The aim is to find the thickness of a film with (110) faces that brings the density of states near the Fermi level of TiN (rock salt) to 0.500 states/eV per atom, within 0.008 states/eV per atom. This is done by a sequence of calculations with WC in FLEUR. Prior to these calculations, the structures had been relaxed with PBE. The settings open to calculation are restricted to 4.5, 6, 7.5 and 9 Å.

At 6 Å, the first run yields 0.542 states/eV per atom.

The result lies above the target, and one run does not indicate the direction of change. A second run is therefore made at 7.5 Å, giving 0.496 states/eV per atom.

Since this falls within the tolerance, the search is complete, two runs having been made.